Goal: a mean nearest-neighbour distance of 2.714 Å for MoTe2 (single layer), within 0.001 Å, by adjusting the biaxial strain in its plane. Calculations: r2SCAN, GPAW. I have -1, -0.5, 0, +0.5 and +1 % to choose from when setting up runs, and nothing in between.

Starting at 0 %, I get 2.721 Å. The result so far is too high. Since stretching a crystal usually moves its atoms apart, I moved to −1 %, which gives 2.714 Å. That is within the tolerance, so the search ends here.